The question is this. At what biaxial strain in the (0001) plane does the maximum atomic spin moment of MnCoGe (P6_3/mmc) reach 2.53 μB, within 0.01 μB? We answer it with PBEsol calculations in Quantum ESPRESSO. Runs are only possible at -2, -1, 0, +1 and +2 %.

We start at 0 %. The result is 2.50 μB.

The result lies below the target, and one run gives no direction. So we also run at +1 %, which gives 2.53 μB.

The target is met, so the search finishes.